**Finding the share of Te replaced by S that gives YTlTe2 (R-3m) the wanted entropy at 298 K**

We looked for the share of Te replaced by S at which the entropy at 298 K of YTlTe2 (R-3m) comes to 42.3 J/(K·mol of atoms), give or take 0.5 J/(K·mol of atoms). All runs were done with PBEsol in VASP. Keep in mind that results exist only at 0, 25, 50, 75 and 100 %.

A first calculation at 100 % comes out at 38.9 J/(K·mol of atoms). At the end of the range, the first run gave a value that is too low. That leaves settings on one side only. Next is 50 %, which gives 44.4 J/(K·mol of atoms).

From the last two runs, a linear estimate gives roughly 69 %. The next run is at 75 %, the nearest available, and gives 42.2 J/(K·mol of atoms). That counts as a match for the target, and the search ends here after three runs.

For reference, this is the full set of runs, in the order in which we made them.

```
share replaced (%)  entropy at 298 K (J/(K·mol of atoms))
100                                                  38.9
50                                                   44.4
75                                                   42.2
```